### Matching a required formation energy within a set of crystals of space group Immm

Search over 14 crystals of space group Immm for a formation energy of -1.61 eV/atom, to within 0.08 eV/atom. Calculations: PBE in GPAW 26.7.0, one crystal at a time. The candidates and their mean nearest-neighbour distances, known from earlier runs:

```
candidate	mean nearest-neighbour distance (Å)
SnBi2Se3	3.0531
Sc2AlAs3	2.6768
SiGe2SnO8	1.8671
WSiGe2O8	1.8780
CuAgAu2Sn2	2.7801
Si3SnO8	1.8183
Pb5Se4S	3.0636
Ga4Mo	2.4863
TaNb2C3	2.2321
Cd3Se2S	2.7899
Hf2GeSnO8	1.9956
GeSn3O8	1.9892
AlCo3	2.4582
Hf2TaC3	2.2791
```

Past results for crystals of space group Immm: where the mean nearest-neighbour distance is larger, the formation energy is mostly higher too. Choosing candidates on that basis.

1. The first crystal calculated is SiGe2SnO8, giving -1.78 eV/atom.
2. Going to a larger mean nearest-neighbour distance because the value is too low: GeSn3O8, mean nearest-neighbour distance 1.9892 Å, result -1.60 eV/atom.

This is the crystal sought (target -1.61 eV/atom). Search stopped after two runs.